## Screening films that contain arsenic for a target ionisation energy

The question is which of 11 films that contain arsenic has an ionisation energy of 5.151 eV, within 0.020 eV. The ionisation energy is calculated for one candidate at a time with PBEsol in VASP. Structures used here come from an earlier relaxation with PBE.

Each candidate's band gap, known from earlier calculations, appears in the following table.

\begin{tabular}{lrrr}
\hline
candidate & crystal structure & film & band gap (eV) \\
\hline
In5AsP4(11-20) & R3m & 8.5 Å & 1.1 \\
GaInSbAs(11-20) & P3m1 & 4.4 Å & 1.5 \\
GaAlAs2(11-20) & R3m & 10.2 Å & 0.8 \\
Al3AsP2(100) & I-4m2 & 7.9 Å & 1.2 \\
In2BAs3(11-20) & P3m1 & 8.1 Å & 0.6 \\
AlInAsP(11-20) & R3m & 4.1 Å & 1.9 \\
B2SbAs(11-20) & P3m1 & 7.1 Å & 0.7 \\
BAs(110) & zinc blende & 20.4 Å & 0.2 \\
AlGa2As3(11-20) & P3m1 & 4.1 Å & 1.7 \\
Cd2As2O7(110) & C2/m & 11.1 Å & 1.7 \\
Al3AsN2(100) & Imm2 & 4.9 Å & 0.9 \\
\hline
\end{tabular}

Earlier results for films that contain arsenic show that those with a larger band gap mostly have a higher ionisation energy, and this guides the choice. Starting with B2SbAs(11-20), the calculation gives 5.008 eV. This is too low, so a crystal with a larger band gap is next: GaAlAs2(11-20), with 0.8 eV. It gives 5.163 eV. This crystal is the one the search was looking for, found after two runs.